Target work function in films with (100) faces

Which of 15 films with (100) faces has a work function of 4.91 eV, within 0.05 eV? We calculate the work function for one candidate at a time with PBEsol in GPAW 26.7.0. Earlier calculations provide the mean nearest-neighbour distance for all candidates, as listed here.

```
candidate      crystal structure    film  mean nearest-neighbour distance (Å)
W2MoSi6(100)                C2/m  11.7 Å                                 2.55
CoGe(100)                   C2/m  17.0 Å                                 2.35
FeB2(100)                   Pnma  11.9 Å                                 1.81
Hf2TaC3(100)                C2/m   6.8 Å                                 2.20
WMo(100)                    Cmmm   4.7 Å                                 2.64
MnP(100)                    Pnma   5.2 Å                                 2.28
HfVSi(100)                P4/nmm   7.2 Å                                 2.55
MoP2(100)                   C2/m   3.7 Å                                 2.42
Ti2Cu(100)                I4/mmm   4.3 Å                                 2.59
CuAgPdSn(100)             Pmn2_1   4.5 Å                                 2.66
LiIr3(100)                  Imm2   5.3 Å                                 2.52
CuSbS2(100)               Pmn2_1   7.7 Å                                 2.37
RuAs2(100)                  Pnnm  10.9 Å                                 2.39
NbPSe(100)                  Immm   5.1 Å                                 2.43
Fe3Co2Ni(100)               Cmmm   5.7 Å                                 2.41
```

In earlier results for films with (100) faces, the mean nearest-neighbour distance and the work function mostly move in opposite directions. A larger mean nearest-neighbour distance points to a smaller work function. This guides the search.

1. First candidate: WMo(100). Result: 4.22 eV.
2. This is too low. So a crystal with a smaller mean nearest-neighbour distance is next: MnP(100), with 2.28 Å. It gives 4.95 eV.

This crystal meets the target of 4.91 eV. The search ends here.